At which pressure does the entropy at 298 K of Cr (bcc) come to 21.40 J/(K·mol of atoms), within 0.05 J/(K·mol of atoms)? Calculations with PBEsol in VASP are used to answer this. Calculations are available only at the following settings: 0, 2, 4, 6 and 8 GPa.

The first setting tried is 0 GPa, and the value there is 22.09 J/(K·mol of atoms). With the first value too high at an end of the available range, all remaining settings lie on one side of it. Next comes 4 GPa, at which the result is 21.61 J/(K·mol of atoms). A linear estimate from the last two runs puts the target at about 5.8 GPa. The closest setting available is 6 GPa, and it gives 21.38 J/(K·mol of atoms). This value is acceptable, being within the tolerance, and the search concludes with three runs in all.